**Setting the minimum direct gap of GaN (wurtzite) through the choice of shear strain between [1-100] and [11-20]**

We want the shear strain between [1-100] and [11-20] at which GaN (wurtzite) has a minimum direct gap of 3.00 eV, to within 0.01 eV. The runs use HSE06 in VASP. The crystal structures were relaxed beforehand with PBEsol, a different method from the one used here. The available settings are 0, +2.25, +4.5 and +6.75 %. There are no runs at any other setting.

At +2.25 %, the result is 3.17 eV.
Too high, and one run alone gives no direction. At 0 % the result is 3.23 eV.
A straight line through the last two runs reaches the target at about +8.6 %. The nearest available setting is +6.75 %, which gives 3.00 eV.
3.00 eV at +6.75 %: on target. In total, three runs.